### Target longitudinal speed of sound for GaInN2 (P-4m2): search over biaxial strain in the (110) plane

For GaInN2 (P-4m2), the biaxial strain in the (110) plane giving a longitudinal speed of sound of 6.16 km/s within 0.01 km/s is located by calculations with PBEsol in Quantum ESPRESSO 7.5. Calculations are available only at the following settings: -2, -1, 0, +1 and +2 %.

Run 1 is made at 0 % and gives 6.21 km/s. Being too high, and with the direction not yet known from one run, the result calls for a second run at −1 %. This gives 6.25 km/s.

The linear estimate from the last two runs is about +1.2 %. The run is made at +1 %, the nearest available setting, and gives 6.17 km/s. This is within the tolerance, and the search was stopped after three runs.